Search over biaxial strain in the (010) plane for BN (Fmm2). Target maximum zone-centre phonon frequency without LO shift: 1398.9 cm⁻¹ within 8.0 cm⁻¹. Each run is an LDA calculation in CP2K 2026.2. The available settings are -1.5, -0.75, 0, +0.75 and +1.5 %. No others can be run.

At −0.75 %, the first calculation gives 1437.3 cm⁻¹. This is too high. One run does not show which way to go, so a second run is made at +0.75 %. It gives 1353.3 cm⁻¹. By a straight line through the last two results, the target lies near −0.06 %. 0 % is the closest setting available. It yields 1394.9 cm⁻¹. This lies within the tolerance. The search ends.